**Setting the mean nearest-neighbour distance of VWSeS3 (P3m1) through control of biaxial strain in the (0001) plane**

The question addressed here is at which biaxial strain in the (0001) plane the mean nearest-neighbour distance of VWSeS3 (P3m1) equals 2.3870 Å to within 0.0009 Å. Calculations with PBE+D3(BJ) in the unnamed plane-wave code are used to answer it. The available runs are restricted to the settings -0.8, 0, +0.8 and +1.6 %.

The initial run is made at 0 % and gives 2.3933 Å. It is known that stretching a crystal usually moves its atoms apart. With the present value too high, the appropriate next setting is -0.8 %, and it gives 2.3875 Å. The run at -0.8 % gives 2.3875 Å and thus meets the target of 2.3870 Å, after two runs.